## Which biaxial strain in the (100) plane gives Cu2ZnSnSe4 (I-42m) the volume per atom we want?

Using PBE in the unnamed plane-wave code, I look for the biaxial strain in the (100) plane at which the volume per atom of Cu2ZnSnSe4 (I-42m) equals 24.02 Å³, within 0.01 Å³. Keep in mind that the calculations cover just 0, +0.5, +1 and +1.5 %. Values in between were not computed.

I begin with 0 %, which yields 23.93 Å³. The value so far is too low. Since stretching a crystal usually gives it more volume, I know which side to search on, and I try +1 % next. It gives 24.10 Å³. By a straight line through the two most recent points, the target lies at about +0.53 %. At +0.5 %, the closest setting I can use, I get 24.01 Å³. This is within the tolerance of the target, so I stop here after three runs.